### Identification of a crystal with a target effective hole mass among crystals that contain aluminium

Calculations with PBEsol+D3 in SIESTA 5.4.2 are used to search 13 crystals that contain aluminium for one with an effective hole mass of 0.51 mₑ, within 0.02 mₑ. Only one candidate is calculated at a time. The table below lists the minimum direct gap of the candidates, taken from earlier calculations.

```
candidate,structure,minimum direct gap (eV)
AlGa2Sb3,P3m1,0.36
Al3SbAsP,P3m1,0.69
Al2SbP,P3m1,0.32
Al2InAs3,P3m1,0.95
AlGa4As4P,Cm,1.08
Al6PN5,Cm,0.67
Al3AsP2,Imm2,1.46
Al2SeS,P6_3mc,2.24
Al2CS,P3m1,2.24
Al3In2As3P2,R3m,0.97
Ga3AlN4,P3m1,2.38
AlN,NiAs type,5.15
GaAlP2,Cm,1.63
```

The selection is guided by earlier results for crystals that contain aluminium, in which a larger minimum direct gap mostly accompanies a larger effective hole mass.

1. Al3SbAsP is calculated first. The result is 0.25 mₑ.
2. This is too low, so a crystal with a larger minimum direct gap is taken next: Ga3AlN4, whose minimum direct gap is 2.38 eV. It gives 0.52 mₑ.

The search is concluded here, as this crystal gives the required value.